This search asks which of 10 crystals with the wurtzite structure reaches a minimum direct gap of 9.6 eV, within 0.3 eV. The minimum direct gap is computed for a single candidate at each step, with TASK in GPAW. Before these calculations, all structures had been relaxed with PBEsol.

For every candidate, the mean atomic mass is already known and listed here.

| candidate | mean atomic mass (u) |
|---|---|
| CdS | 72.2 |
| ZnSe | 72.2 |
| BN | 12.4 |
| BeO | 12.5 |
| AlP | 29.0 |
| GaAs | 72.3 |
| InN | 64.4 |
| BeSe | 44.0 |
| ZnS | 48.7 |
| AlN | 20.5 |

In earlier results for crystals with the wurtzite structure, mean atomic mass and minimum direct gap mostly move in opposite directions: a higher mean atomic mass tends to mean a smaller minimum direct gap.

We start with CdS, whose minimum direct gap comes out as 2.7 eV. That is too low, so the next candidate should have a lower mean atomic mass: AlN, with 20.5 u. It gives 5.8 eV. Since the result is below the target, we pick a crystal with a lower mean atomic mass, namely BN (12.4 u). It gives 9.8 eV. That matches the target of 9.6 eV, so this is the crystal we were looking for, found after three runs.